For HfMoN2 (P-6m2), I need the shear strain between [11-20] and [1-100] that brings the Fermi velocity to 4.807 ×10⁵ m/s, within 0.005 ×10⁵ m/s. The runs use PBE in CP2K 2026.2. I relaxed all crystal structures with PBEsol before these calculations. Only 0, +1.5, +3 and +4.5 % can be computed, so I stay with those.

Starting point 0 %. Result: 4.915 ×10⁵ m/s. Since the first run sat at an extreme setting and gave too high a value, only one direction is left to search. The next run used +1.5 %. It gave 4.909 ×10⁵ m/s.

Still short of the target. I move further, to +3 %: 4.880 ×10⁵ m/s. Right way, too small a step. I try +4.5 %, which gives 4.808 ×10⁵ m/s. This is close enough to 4.807 ×10⁵ m/s. The search ends after four runs.